Finding a crystal with a chosen band gap among films that contain magnesium

Calculations with LDA in VASP are used to find, among 9 films that contain magnesium, one whose band gap is 2.0 eV within 0.1 eV. Candidates are taken one at a time. Earlier calculations provide the mean nearest-neighbour distance of every candidate, as listed in the following table.

<table>
<tr><th>candidate</th><th>crystal structure</th><th>film</th><th>mean nearest-neighbour distance (Å)</th></tr>
<tr><td>Mg2AgSn3(100)</td><td>–</td><td>11 Å, Ag at the surface</td><td>2.81</td></tr>
<tr><td>Mg9CdAg2(111)</td><td>–</td><td>8 Å, Ag at the surface</td><td>2.98</td></tr>
<tr><td>MgSiAs2(110)</td><td>I-42d</td><td>10.5 Å</td><td>2.38</td></tr>
<tr><td>Mg2PtSi(10-10)</td><td>P6_3/mmc</td><td>11.0 Å</td><td>2.54</td></tr>
<tr><td>MgSnSeS(11-20)</td><td>R3m</td><td>3.9 Å</td><td>2.48</td></tr>
<tr><td>MgS(10-10)</td><td>P6_3mc</td><td>10.3 Å</td><td>2.36</td></tr>
<tr><td>MgAg2(001)</td><td>Immm</td><td>17.7 Å</td><td>2.79</td></tr>
<tr><td>MgSnO3(11-20)</td><td>R-3</td><td>5.2 Å</td><td>1.99</td></tr>
<tr><td>MgSiO3(001)</td><td>Pnma</td><td>7.1 Å</td><td>1.80</td></tr>
</table>

For films that contain magnesium, previous results indicate that the mean nearest-neighbour distance and the band gap tend to move in opposite directions, a larger mean nearest-neighbour distance mostly accompanying a smaller band gap. The next candidate is chosen with this in mind.

The first candidate is Mg9CdAg2(111), with a band gap of 0.0 eV. Too low, so the search moves to a smaller mean nearest-neighbour distance. MgSiAs2(110), at 2.38 Å, yields 0.9 eV. This is too low, so the next candidate has a smaller mean nearest-neighbour distance: MgSnO3(11-20), with 1.99 Å. It gives 2.0 eV. This is the crystal sought, as its value is close enough to 2.0 eV.